Determination of the biaxial strain in the (0001) plane required for a target density in CdHgSeS (P3m1)

For CdHgSeS (P3m1), the biaxial strain in the (0001) plane required to bring the density to 6.36 g/cm³, within 0.01 g/cm³, was established by a series of TPSS calculations with VASP. The search is limited to the values -2.4, -1.6, -0.8 and 0 %, at which calculations can be performed.

At 0 %, a value of 6.20 g/cm³ was obtained. The value obtained so far was too low. Since stretching a crystal usually lowers its density, the search moved to −1.6 %, which gave 6.31 g/cm³. The target is reached at about −2.33 % according to a straight line through the last two results. At −2.4 %, the closest available setting, 6.36 g/cm³ was found. With this value, the target is reproduced within the tolerance, and the search was terminated.